Search over biaxial strain in the (001) plane for the volume per atom of AlInAs2 (P-4m2)

For AlInAs2 (P-4m2), the biaxial strain in the (001) plane is sought at which the volume per atom equals 25.746 Å³ to within 0.030 Å³. The runs are done with PET-MAD-S 1.6 in UPET. Runs are available only at -1, 0, +1 and +2 %.

At 0 %, the first result is 25.508 Å³.

It is known that stretching a crystal usually gives it more volume. The value so far being too low, +1 % was chosen next and gave 25.734 Å³.

The target of 25.746 Å³ is met within the tolerance, and the search is complete.